## Tuning the mean nearest-neighbour distance of ZnGeN2 (Pna2_1) by biaxial strain in the (001) plane

Which biaxial strain in the (001) plane gives ZnGeN2 (Pna2_1) a mean nearest-neighbour distance of 1.9431 Å, within 0.0030 Å? Runs with PET-OMat-S in UPET 0.3.1 are used to find it. Runs are available only at -3, -1.5, 0, +1.5 and +3 %.

The search starts at -1.5 %. The result is 1.9046 Å. So far the result is too low. Because stretching a crystal usually moves its atoms apart, the search moved to +1.5 %. That run gave 1.9357 Å. The result is closer but not yet there. A run further on, at +3 %, gives 1.9440 Å. The search finished after three runs. The last result is within the tolerance. Interpolation between the runs puts an exact 1.9431 Å at about +2.84 %.